We want to know the pressure at which ScBiO3 (P4mm) has a lattice parameter c of 4.77 Å, to within 0.03 Å. The runs below were done with LDA in CP2K 2026.2. Keep in mind that runs exist for 0, 4, 8, 12 and 16 GPa only.

At 4 GPa, the first run gives 4.48 Å.

Given that the value is too low and that pressure usually shortens the lattice parameters, the appropriate next setting is 0 GPa. It yields 4.77 Å. That is close enough to the target of 4.77 Å, and the search ends after two runs.